Control of the volume per atom of TiNiGe (Pnma) by way of the share of Ge replaced by Si

This search looks for the share of Ge replaced by Si at which the volume per atom of TiNiGe (Pnma) equals 13.41 Å³, with a tolerance of 0.04 Å³. The calculations are done with PBE in VASP 6.6.1. Calculations are available only at 0, 25, 50, 75 and 100 %.

The first run, at 50 %, gives 13.64 Å³. The result lies above the target. To learn which way to move, a second run is made at 75 %. It gives 13.43 Å³. This is within the tolerance, and the search ends.